At what biaxial strain in the (110) plane does the volume per atom of Li2La2Ti3O10 (I4/mmm) come to 12.12 Å³, to within 0.03 Å³? I looked for it with PET-OMat-S, run in UPET. Any run would have to use one of -2, -1, 0, +1 and +2 %.

The first run, at 0 %, gives 11.80 Å³. Right now the value is too low. Since stretching a crystal usually gives it more volume, I moved to +2 %. The value there is 12.13 Å³. That is within the tolerance, so the search stops here.